For SrZr2PbO6 (I-42m), the biaxial strain in the (001) plane is varied until the density lies within 0.03 g/cm³ of 6.88 g/cm³. The density at each setting is calculated with PBEsol in the unnamed plane-wave code. Runs are available only at -3, -1.5, 0, +1.5 and +3 %.

We begin at +3 % and obtain 6.60 g/cm³. The result so far is too low. Since stretching a crystal usually lowers its density, the next run uses +1.5 %, which gives 6.75 g/cm³. A linear estimate from the last two runs puts the target near +0.2 %. The closest setting available is 0 %, and it yields 6.89 g/cm³. This is within the tolerance, and the search ends.